In this protocol the density of 12 crystals that contain mercury is calculated one crystal after the other with PBE in VASP 6.6.1 until one of them reaches 11.5 g/cm³ within 0.2 g/cm³.

The table below gives the known mean atomic mass of all candidates.

| candidate | structure | mean atomic mass (u) |
|---|---|---|
| Hg2H | F-43m | 134 |
| HgTe | P6/mmm | 164 |
| Cd3Hg2Se5 | I-4m2 | 113 |
| Zn2Be5Cd2HgTe10 | Cm | 94 |
| HgF2 | fluorite | 80 |
| Hg6H | Cmmm | 172 |
| Hg2Se3 | Pm-3m | 128 |
| NaCa3Hg | Pm-3m | 69 |
| Cd3Hg2Te5 | I-4m2 | 138 |
| HgPtSeF3 | P1 | 89 |
| HgPt3Ru | P4mm | 177 |
| Hg2O | P6/mmm | 139 |

The choice of candidate follows a trend seen in earlier results for crystals that contain mercury: where the mean atomic mass is higher, the density is mostly higher as well.

The search starts with HgPt3Ru, whose density is calculated to be 11.8 g/cm³.

Because the last result is too high, we move to HgTe, whose mean atomic mass of 164 u is lower. The calculation yields 7.9 g/cm³.

From the last two results on a straight line, the target lies at about 176 u in mean atomic mass. The run on Hg6H (172 u) gives 11.6 g/cm³.

This crystal thus meets the target within the tolerance, which concludes the search after three runs.